This part of the data set records a search for the strain along [0001] under uniaxial stress that brings the density of In6SbAs5 (P3m1) to 5.569 g/cm³, to within 0.004 g/cm³, using calculations with r2SCAN in VASP 6.6.1. The settings available for runs are -3, -2, -1 and 0 %, and each run uses exactly one of them.

The first run, at -2 %, gives 5.596 g/cm³.

The value so far was too high, and since stretching a crystal usually lowers its density, the search moved to 0 %, which gave 5.536 g/cm³.

A straight line through the last two runs reaches the target at about -1.1 %. The nearest available setting is -1 %, and the run there gives 5.566 g/cm³.

This is within the tolerance of the target, so the search ended here after three runs.